# Tuning the volume per atom of GeSnBi4Te8 (Cm) by strain along [010] under uniaxial stress

Target: a volume per atom of 33.306 Å³ within 0.020 Å³ for GeSnBi4Te8 (Cm). Variable: strain along [010] under uniaxial stress. Calculations: r2SCAN+D3(BJ), VASP. Only the settings -1.5, 0, +1.5 and +3 % are available for calculation.

Starting at 0 %: 33.453 Å³. It is known that stretching a crystal usually gives it more volume. With the value too high, the search moves to -1.5 %, which gives 33.307 Å³. This is close enough to the target, and the search ends here after two runs.